The question: at which share of Si replaced by Ge does the lattice parameter a of PtSi (Pnma) reach 5.7513 Å, within 0.0080 Å? Calculations with PBE in GPAW answer it. Only the settings 0, 25, 50, 75 and 100 % are open to us.

The search starts at 0 %, which gives 5.6609 Å. The search starts at the edge of the range of settings. That first value is already too low. So every remaining candidate lies on one side. Next comes 50 %. The result is 5.7502 Å. The result is close enough to 5.7513 Å. The search is complete after two runs.